For PbAs2O6 (P-31m), the task is to find the pressure at which the volume per atom equals 12.625 Å³ to within 0.050 Å³. The runs below are PBEsol calculations done in VASP. You may choose only among 0, 2.5, 5, 7.5 and 10 GPa, since no other settings can be run.

At 5 GPa, the first run gives a value of 12.293 Å³. To correct a value that is too low, we use the fact that pressure lowers the volume per atom. This leads to 0 GPa, and the run gives 12.784 Å³. Following a straight line through the last two points, the target should lie near 1.6 GPa. So the next run is at 2.5 GPa, the closest setting, and gives 12.526 Å³. Here the search stops without success. The results for the neighbouring settings 0 GPa and 2.5 GPa fall on opposite sides of 12.625 Å³, and both miss the tolerance. The closer one is 2.5 GPa, at 12.526 Å³. A straight-line estimate between them gives about 1.5 GPa.